# Setting the mean nearest-neighbour distance of Ge4TeSe2S (Pm) by adjusting the biaxial strain in the (001) plane

This page records a search for the biaxial strain in the (001) plane at which the mean nearest-neighbour distance of Ge4TeSe2S (Pm) comes to 2.5583 Å, with a tolerance of 0.0003 Å. All runs use rev-vdW-DF2 in VASP 6.6.1. The set of possible runs is fixed: -2, -1, 0, +1 and +2 %.

A first calculation at 0 % yields 2.5557 Å. The value so far is too low. Since stretching a crystal usually moves its atoms apart, the next run moves to +2 %, which gives 2.5585 Å. That is close enough to the target of 2.5583 Å, and the search stops after two runs. By interpolation between the runs, exactly 2.5583 Å would fall at about +1.86 %.